Finding the pressure that gives BaSrSeO (P4/mmm) a target minimum direct gap

For BaSrSeO (P4/mmm), I searched for the pressure that brings the minimum direct gap to 1.577 eV ± 0.006 eV. All runs used LDA in FLEUR. I took the structures from an earlier relaxation at the PBE level. I can only run calculations at the following settings: 0, 2, 4 and 6 GPa.

The first run, at 0 GPa, gave 1.702 eV. Because the first result was too high at the extreme setting, only one side of the range is left to search. I took 4 GPa next and obtained 1.629 eV. From a straight line through the last two runs I expected the target near 6.8 GPa. The run at 6 GPa, the nearest setting, gave 1.573 eV. The result lies within the tolerance of the target, so no further runs are needed.